## Searching crystals that contain cadmium for a target Young's modulus

Can one of 11 crystals that contain cadmium reach a Young's modulus of 147.32 GPa? A match within 4.00 GPa counts. We test candidates one after another with PBE, run in the unnamed code.

Earlier calculations give the formation energy of each candidate. The table lists them.

\begin{tabular}{lrr}
\hline
candidate & structure & formation energy (eV/atom) \\
\hline
ZnCd3Se3S & Pm & -0.65 \\
Cd6TeSeS4 & C222 & -0.60 \\
MgZnCd2S2O2 & Amm2 & -1.17 \\
Mg2ZnCdSe4 & Pm & -0.95 \\
CdSnPb4Te6 & P-3m1 & -0.37 \\
Na2CdSi & F-43m & 0.03 \\
ZnCdO2 & P4/mmm & -1.04 \\
MgCdSn2O6 & R3 & -1.72 \\
MgZnCdTe3 & P3m1 & -0.59 \\
ZnCdO2 & P3m1 & -1.17 \\
Cd2Hg3Te3Se2 & Cm & -0.32 \\
\hline
\end{tabular}

Earlier results give a useful hint, at least for crystals that contain cadmium. The formation energies and Young's moduli mostly move in opposite directions. So a candidate with a higher formation energy likely has a lower Young's modulus.

For CdSnPb4Te6, the first candidate, the Young's modulus is 41.58 GPa.

To bring the value up, we need a lower formation energy. MgCdSn2O6 has −1.72 eV/atom and gives 146.53 GPa.

So the search has found its crystal. It took two runs.